For InAs (zinc blende), the share of As replaced by Sb was sought at which the calculated mean nearest-neighbour distance equals 2.674 Å within 0.009 Å. All runs used PET-MAD-S 1.6 in UPET. Runs are restricted to 0, 25, 50, 75 and 100 %.

The first run, at 75 %, gives 2.736 Å. One value that is too high does not indicate how the setting should change, so 50 % is tried next and gives 2.707 Å. Joining the last two runs by a straight line gives an estimate of about 22 %, and the closest setting that can be used, 25 %, gives 2.676 Å. Since this is within the tolerance, no further runs are needed, and the search is complete after three runs.